Finding the biaxial strain in the (001) plane that gives WMoSi3Ge (P4mm) a chosen mean nearest-neighbour distance

At which biaxial strain in the (001) plane does the mean nearest-neighbour distance of WMoSi3Ge (P4mm) come to 2.596 Å, within 0.001 Å? The following runs with PBE in GPAW 26.7.0 settle this. In this workflow the setting can take the values 0, +1.2, +2.4 and +3.6 % and nothing in between.

At 0 %, the first calculation gives 2.620 Å. The first run used the setting at one end of the available range, and its result was too high. That leaves only the settings on one side, so the workflow moves on to +2.4 %, which gives 2.605 Å. A straight line through the last two runs reaches the target at about +3.8 %. The nearest setting available is +3.6 %, which gives 2.596 Å. With 2.596 Å at +3.6 %, the target is met, after three runs.